Finding the share of O replaced by S that gives Li2O (antifluorite) the bulk modulus we want

Our goal here is a bulk modulus of 85 GPa for Li2O (antifluorite), within 2 GPa. We vary the share of O replaced by S and calculate each setting with PBEsol in VASP 6.6.1. The runs are limited to 0, 25, 75 and 100 %, and nothing in between.

The first run, at 100 %, gives 43 GPa. Starting at an end of the range, we get a value that is too low. That leaves one direction to search in. 75 % comes next and gives 48 GPa. That step goes the right way but not far enough, so we push on to 25 %, which gives 67 GPa. The value moves toward the target without reaching it. We step further to 0 % and get 85 GPa. This one lands close enough to 85 GPa, inside the tolerance, and the search ends.